We seek the biaxial strain in the (001) plane at which NiCu9Pt2 (Cmmm) has a volume per atom of 11.91 Å³, within 0.02 Å³. The answer comes from EAM calculations in LAMMPS. The available settings are 0, +1.5, +3 and +4.5 %. No others can be used.

The search begins at 0 %, with a result of 11.66 Å³. A value that is too low calls for a change of setting. Since stretching a crystal usually gives it more volume, the change went toward +1.5 %. This gave 11.77 Å³.

The last two runs define a straight line. It meets the target near +3.4 %. The nearest setting we can use is +3 %, which gives 11.90 Å³. The value falls within the tolerance. The search took three runs in all.